Matching a desired ionisation energy within films with (11-20) faces

The question is which of 11 films with (11-20) faces has an ionisation energy of 6.40 eV, within 0.06 eV. Candidates were calculated one after another with LDA using SIESTA 5.4.2. Before the present calculations, all structures had been relaxed using r2SCAN.

For each candidate, the band gap is known from previous calculations and is shown in the table below.

| candidate | crystal structure | film | band gap (eV) |
|---|---|---|---|
| CdHg2Te3(11-20) | P3m1 | 6.9 Å | 1.150 |
| Ga2In3As5(11-20) | R3m | 8.4 Å | 1.009 |
| Zr2HfS6(11-20) | P-3m1 | 9.4 Å | 0.150 |
| Ga2In3As3P2(11-20) | R3m | 8.2 Å | 1.181 |
| AlGaPN(11-20) | P3m1 | 3.5 Å | 2.419 |
| YAlO3(11-20) | R-3c | 5.3 Å | 4.058 |
| MgZnCd3Te5(11-20) | R3m | 6.8 Å | 1.767 |
| K2PtC2(11-20) | P-3m1 | 12.7 Å | 0.356 |
| ZnCd4Te4Se(11-20) | R3m | 6.7 Å | 1.546 |
| Ge4SnTe4Se(11-20) | R3m | 8.4 Å | 0.759 |
| Si(11-20) | R-3 | 7.0 Å, H-capped | 1.229 |

Among films with (11-20) faces, a larger band gap has been found in earlier results to go mostly with a higher ionisation energy, and the choice of candidates was guided accordingly. First, MgZnCd3Te5(11-20) was calculated, yielding an ionisation energy of 5.47 eV. Too low a result led to the choice of a crystal with a larger band gap, namely AlGaPN(11-20) (2.419 eV), which yielded 5.67 eV. A crystal with a larger band gap was needed after this low value, and YAlO3(11-20), at 4.058 eV, was calculated, giving 6.53 eV. The search was concluded without a match. On the basis of the results obtained and the rule by which the search was guided, the sought crystal would be expected to have a band gap between 2.419 eV and 4.058 eV, but none of the remaining untried candidates falls in that range. The closest value found was that of YAlO3(11-20), at 6.53 eV.